Which of 12 elemental crystals has a maximum zone-centre phonon frequency without LO shift of 274.72 cm⁻¹, within 10.00 cm⁻¹? We answer this by calculating one candidate at a time with MEAM in LAMMPS 22 Jul 2025. We begin from values obtained in earlier calculations. The mean nearest-neighbour distance of each candidate is shown below.

```
candidate	structure	mean nearest-neighbour distance (Å)
Pd	P6_3/mmc	2.75
Pd	hcp	2.74
Si	diamond	2.35
C	diamond	1.54
Li	R-3m	3.11
Al	P6_3/mmc	2.84
Co	hcp	2.50
Ni	hcp	2.48
Li	hcp	3.11
Ir	hcp	2.71
Mg	hcp	3.19
Rh	hcp	2.68
```

To guide the choice, we rely on a trend seen in earlier results for elemental crystals: where the mean nearest-neighbour distance is larger, the maximum zone-centre phonon frequency without LO shift is mostly lower.

For Li (hcp), the first candidate, the maximum zone-centre phonon frequency without LO shift is 252.27 cm⁻¹. Since we are below the target, we move to a smaller mean nearest-neighbour distance. Pd (P6_3/mmc), at 2.75 Å, gives 194.08 cm⁻¹. The result for Pd (P6_3/mmc) moved away from the target, against the rule of thumb. So the mean nearest-neighbour distance is not all that counts. We continue the search. Since we are below the target, we move to a smaller mean nearest-neighbour distance. Co, at 2.50 Å, gives 268.70 cm⁻¹. This is within tolerance: Co, with 268.70 cm⁻¹ (target 274.72 cm⁻¹, three runs in total).